**Searching crystals that contain nitrogen for a target minimum direct gap**

Here the aim was a minimum direct gap of 0.49 eV, within 0.08 eV, among 10 crystals that contain nitrogen. Each candidate was calculated in turn at the rev-vdW-DF2 level in CP2K. The crystal structures used here had previously been relaxed with PBE.

The mean atomic mass of each candidate is already known and listed below.

| candidate | mean atomic mass (u) |
|---|---|
| Al2InN3 (Immm) | 35 |
| ScAl2InN4 (Pm) | 34 |
| AlGa2BN4 (Cm) | 29 |
| ScAl2GaN4 (Pm) | 28 |
| Sc3Al4GaN8 (R-3m) | 27 |
| ScInBN3 (P-3m1) | 35 |
| Ga2InN3 (Imm2) | 49 |
| ScAlN2 (Pna2_1) | 25 |
| ScBN2 (Pna2_1) | 21 |
| Hf3Ge3N8 (R3) | 62 |

For crystals that contain nitrogen, earlier results indicate that the minimum direct gap is mostly smaller where the mean atomic mass is higher. This served as a guide in the search. With AlGa2BN4 as the first candidate, the minimum direct gap is 2.64 eV. With the value above the target, we turned to Ga2InN3, whose mean atomic mass is higher at 49 u, giving 0.49 eV. With this result within the tolerance, the crystal meets the target of 0.49 eV, and no further candidates were examined.